# Target transverse strain for Al2NiO4 (spinel): a search over strain along [110] under uniaxial stress

The aim of this search is to find the strain along [110] under uniaxial stress at which the transverse strain of Al2NiO4 (spinel) reaches −0.25 %, within 0.05 %. Each setting is checked by a calculation with PET-OMat-S in UPET. Calculations are limited to a fixed set of settings, namely -1.5, -0.75, +0.75 and +1.5 %.

The first run, at −1.5 %, gives 0.45 %. The latest result is too high. The next setting is taken from the side indicated by the fact that a crystal that is stretched in one direction usually shrinks across it, so the search proceeds to −0.75 %, where the value is 0.23 %. A straight line through the last two runs reaches the target at about +0.89 %. The nearest available setting is +0.75 %, which gives −0.24 %. This meets the target within the allowed tolerance, and the search ends with three runs in total.